This study identifies, by calculation, the strain along [0001] under uniaxial stress required for the mean nearest-neighbour distance of LaLuO3 (P3m1) to equal 2.238 Å within 0.001 Å. All runs use AM05 as implemented in Quantum ESPRESSO. No settings other than -1.6, -0.8, 0, +0.8 and +1.6 % were included in the calculations.

Starting at 0 %, we obtain 2.243 Å.

The result to date is too high. It is established that stretching a crystal usually moves its atoms apart, so the search continues with -1.6 %, for which a value of 2.238 Å is obtained. This value meets the target within the tolerance, and no further calculations are required.